This section identifies which of 10 sheets that contain indium has an ionisation energy of 5.158 eV, within 0.050 eV. The ionisation energy is calculated for one candidate at a time with r2SCAN+D3(BJ) in GPAW 26.7.0. The mean nearest-neighbour distance of every candidate is known from earlier calculations and is given in the following table.

| candidate | form | mean nearest-neighbour distance (Å) |
|---|---|---|
| InTe | 2 layers | 2.807 |
| In2SeS | single layer | 2.580 |
| Ga5InTe6 | 2 layers | 2.572 |
| GaInSeS | 2 layers | 2.491 |
| GaInS2 | 2 layers | 2.432 |
| In2TeSe | single layer | 2.735 |
| InS | single layer | 2.519 |
| In2Se3 | single layer | 2.700 |
| InSe | 3 layers | 2.660 |
| In2Te5 | 2 layers | 2.806 |

For sheets that contain indium, previous results show a lower ionisation energy in most cases where the mean nearest-neighbour distance is larger. This relation directs the search.

The search begins with InSe, whose ionisation energy comes out as 5.760 eV. This is too high, so a crystal with a larger mean nearest-neighbour distance is taken next: In2Te5, whose mean nearest-neighbour distance is 2.806 Å. It gives 5.159 eV. This crystal is therefore the one sought, and the search ends.